Adjustment of shear strain between [1-100] and [11-20] to meet a band gap specification for ZnS (wurtzite)

To find the shear strain between [1-100] and [11-20] that brings the band gap of ZnS (wurtzite) to 2.09 eV (within 0.01 eV), a series of PBEsol calculations was run in VASP 6.6.1. Runs are available only at 0, +1.2, +2.4 and +3.6 %.

The first run, at +1.2 %, gives 2.13 eV. Too high. With only one point the direction is unclear, so 0 % was tried next, giving 2.15 eV. Drawing a straight line through the last two results puts the target near +3.6 %. At +3.6 %, the nearest setting available, the result is 2.07 eV. A straight line through the last two runs reaches the target at about +2.7 %. The nearest available setting is +2.4 %, which gives 2.10 eV. Since this is within tolerance, the search ends after four runs.